The task for GaIn3Se3S (P3m1) is to find the biaxial strain in the (0001) plane that brings its density to 5.33 g/cm³, within 0.01 g/cm³, using PBE+D3(BJ) calculations in VASP. Available settings for the runs: -1.6, -0.8, 0, +0.8 and +1.6 %, and no others.

Starting point 0 % yields 5.21 g/cm³. Current result is too low, and stretching a crystal usually lowers its density. That points to −1.6 %, which comes out at 5.33 g/cm³. This meets the tolerance. Search finished.